Pressure needed for a given density in BaClF (P4/nmm)

For BaClF (P4/nmm), the aim is to locate the pressure at which the density equals 5.00 g/cm³ within 0.02 g/cm³. The runs below were done with LDA in GPAW 26.7.0. For this question the available runs cover 0, 1.5, 3 and 6 GPa only.

The opening run is made at 0 GPa and comes out at 4.88 g/cm³. The value so far is too low, and since pressure raises the density, the next setting to try is 3 GPa, which gives 5.12 g/cm³.

A straight line through the last two runs reaches the target at about 1.5 GPa. The nearest available setting is 1.5 GPa, which gives 5.01 g/cm³. This meets the target of 5.00 g/cm³ within the tolerance, and the search is complete.